At what pressure does the lattice parameter a of Ti4Mo2CN (P-3m1) reach 2.927 Å, within 0.002 Å? Calculations with PBE in Quantum ESPRESSO answer this. The available settings are 0, 2, 4 and 8 GPa. No others can be computed.

At 0 GPa, the result is 2.937 Å. Current value: too high. Because pressure usually shortens the lattice parameters, we move to 2 GPa. Result: 2.927 Å. This is within the tolerance. The search ends.